The volume per atom of MgGeO3 (Pnma) as a function of the biaxial strain in the (001) plane

Our aim is a volume per atom of 9.515 Å³ for MgGeO3 (Pnma), within 0.009 Å³, by choosing the biaxial strain in the (001) plane. We find the right setting through rigid-ion Morse calculations done with LAMMPS. The settings open to us are limited to -0.5, 0, +0.5 and +1 %, so only these can be considered.

We start with -0.5 % and obtain 9.333 Å³. We know that stretching a crystal usually gives it more volume. With the current value too low, this points to 0 % as the next setting, and the run there gives 9.393 Å³.

Fitting a straight line to the last two points, we expect the target at roughly +1.02 %. The closest available choice, +1 %, yields 9.518 Å³. This is within the tolerance, so the search ends here.